Using LDA in VASP, the pressure was adjusted from run to run to bring the minimum direct gap of Ca2TaAlO6 (I4/m) to 4.22 eV, within 0.01 eV. The available settings are limited to 0, 4, 8, 12 and 16 GPa.

Run 1 is at 0 GPa and gives 4.07 eV. An undershoot at the very first run, which used the outermost setting, leaves a single direction open. Moving one step in that direction, to 4 GPa, gives 4.12 eV. On a straight-line estimate the target falls at about 12.0 GPa, so the next run is at the nearest setting, 12 GPa. It gives 4.22 eV. This meets the target within the tolerance, and the search finished after three runs.